The formation energy of 13 crystals that contain cobalt is computed candidate by candidate at the RPBE level in the unnamed code until a value of 0.26 eV/atom within 0.03 eV/atom is obtained. Below, the candidates are given with the mean nearest-neighbour distance known from earlier calculations.

```
candidate    structure  mean nearest-neighbour distance (Å)
Co4SiGe          P-6m2                                2.344
Li2Co3Ni3C2      P-4m2                                2.034
CoMo              R-3m                                2.673
Ba2CoMoO6        Fm-3m                                2.165
Ti3Co3SiGe2        P-6                                2.438
CoTe         NiAs type                                2.640
Mg2Co3Ni3C2      P-4m2                                2.065
Ta3Co3SiGe2        P-6                                2.461
CoMo         CsCl type                                2.618
CoCuSbP           P3m1                                2.394
CoMo            P4/mmm                                2.560
CoSi2         fluorite                                2.334
TiAlCo2         P4/mmm                                2.550
```

Candidates are selected on the basis that, for crystals that contain cobalt, earlier results mostly link a larger mean nearest-neighbour distance with a higher formation energy.

The search begins with Mg2Co3Ni3C2, for which a formation energy of -0.11 eV/atom is calculated. As the result is too low, Ba2CoMoO6 is calculated next, its mean nearest-neighbour distance of 2.165 Å being larger. It yields -2.03 eV/atom. For Ba2CoMoO6, the deviation from the target increases rather than decreases, which shows that the mean nearest-neighbour distance is not all that matters. The search proceeds. A larger mean nearest-neighbour distance is sought next because the value is too low, and CoMo (R-3m), with a mean nearest-neighbour distance of 2.673 Å, gives 0.27 eV/atom. With this value, the target of 0.26 eV/atom is reached, and this crystal was taken as the answer after three runs.